Which of these 14 crystals of space group Pm has a mean nearest-neighbour distance of 2.42 Å, within 0.03 Å? We'll check them one by one, using PBE in VASP. Here's the mean atomic mass of each candidate. That part is known already.

```
candidate     mean atomic mass (u)
Zn2PbAs                     103.22
Hf2PtWSi4                   106.03
Ni3RuSi4                     48.69
Hg3PbTe2Se2                 152.76
Co2NiPdSi3Ge                 54.98
NiPtRu2Si3Ge                 76.60
HfTaPd2Si4                   85.58
Co5Cu2Ag                     66.20
InCu3Ag2Sn2                  94.83
Si2Ge3SnN8                   36.06
Mn2ZnCdS4                    51.99
Al3InAsPN2                   41.21
Ge3Sn4C                      88.09
Al2In2CdHgO8                 51.76
```

Earlier results for crystals of space group Pm show a pattern. Those with a higher mean atomic mass mostly have a larger mean nearest-neighbour distance. We use that to pick the next candidate. We start with Al3InAsPN2. Its mean nearest-neighbour distance comes out at 2.06 Å. Below target. Next is HfTaPd2Si4, whose mean atomic mass is higher, at 85.58 u. We get 2.54 Å. The straight line through the last two results hits the target near 74.49 u in mean atomic mass. Of the crystals left, NiPtRu2Si3Ge is nearest, with 76.60 u. It comes out at 2.42 Å. This crystal fits. The search ends here.